Objective: find the share of Si replaced by Ge at which the density of CoSi2 (fluorite) reaches 7.7 g/cm³, within 0.1 g/cm³. Method: r2SCAN calculations in VASP. The accessible settings are limited to 0, 25, 50, 75 and 100 %.

Run 1 at 25 %: 5.9 g/cm³. The result is below the target. A second run at 75 % is needed to see which way to go, and it gives 7.2 g/cm³. Drawing a straight line through the last two points puts the target near 94 %. The run at 100 %, the closest available setting, gives 7.7 g/cm³. This satisfies the tolerance, so no further runs are needed. Total: three runs.